We search 13 crystals that contain oxygen for one with a band gap of 3.244 eV, within 0.200 eV, and calculate the band gap with r2SCAN in VASP 6.6.1 for one candidate at a time.

The candidates and their formation energies, known from earlier calculations, appear in the table.

\begin{tabular}{lr}
\hline
candidate & formation energy (eV/atom) \\
\hline
KSrNbSbO6 (F-43m) & -2.46 \\
Ba3Pb2O7 (I4/mmm) & -2.15 \\
La2TiRuO6 (P4/mmm) & -2.97 \\
Sr2HgB2O6 (R-3m) & -2.48 \\
HfSiO4 (I4\_1/amd) & -3.53 \\
Ti3PO2 (P-3m1) & -1.97 \\
SrNi2O6 (P-31m) & -1.19 \\
Hf3SnO8 (P2) & -3.39 \\
AlAgO2 (Pna2\_1) & -2.15 \\
CaZr2PbO6 (P4/mmm) & -3.08 \\
SrZnO2 (Pnma) & -2.35 \\
TiCoO3 (R-3) & -2.52 \\
Y2Si2O7 (P2\_1/c) & -3.55 \\
\hline
\end{tabular}

For crystals that contain oxygen, earlier results show that the band gap mostly falls as the formation energy rises, with a higher formation energy giving a smaller band gap. This steers the search.

1. Our first calculation, for Y2Si2O7, yields a band gap of 5.613 eV.
2. We are above the target and move to a higher formation energy: La2TiRuO6, at -2.97 eV/atom, yields 0.000 eV.
3. The linear estimate through the last two points is a formation energy of -3.31 eV/atom. The nearest candidate still open is Hf3SnO8, with -3.39 eV/atom. The result is 4.395 eV.
4. By linear estimate from the last two results, the target lies near a formation energy of -3.28 eV/atom. The closest remaining candidate, CaZr2PbO6 at -3.08 eV/atom, gives 3.352 eV.

This crystal is the one the search looks for, so it ends here.